A target effective electron mass among crystals of three elements

We have 11 crystals of three elements and want one whose effective electron mass is 1.3 mₑ, plus or minus 0.1 mₑ. One candidate at a time, we calculate it with PBE in Quantum ESPRESSO.

The table below lists the band gap for every candidate, taken from earlier calculations.

```
candidate	structure	band gap (eV)
Na2PtO2	Immm	1.43
Mg4CdS5	R3m	2.23
Al2InN3	Imm2	1.66
Si3SnC4	P-43m	1.76
Si3CO8	C2	5.85
Mg5ZnO6	Cmmm	2.68
B3AsN2	I-4m2	0.76
SiSb2O5	Cmc2_1	2.63
TiSiO4	F-43m	4.03
ScAlCl6	R-3	3.01
Ga3InP4	Pm	0.90
```

So for crystals of three elements, the earlier results suggest a rule: when the band gap is larger, the effective electron mass is mostly larger too. We use that to pick candidates.

The first candidate is B3AsN2, which gives 0.3 mₑ. The value is below the target, so we move to Mg4CdS5, with its larger band gap of 2.23 eV. It gives 0.3 mₑ. The result is below the target, so we pick a crystal with a larger band gap, namely TiSiO4 at 4.03 eV, and get 3.8 mₑ. A linear estimate from the last two results points to a band gap of roughly 2.74 eV. So we take Mg5ZnO6, whose band gap is 2.68 eV, and get 0.3 mₑ. If we draw a straight line through the last two points, the target sits at a band gap near 3.07 eV. The closest remaining candidate is ScAlCl6, at 3.01 eV, which gives 1.3 mₑ. That meets the target of 1.3 mₑ within the tolerance, so this crystal is the answer. The search took five runs.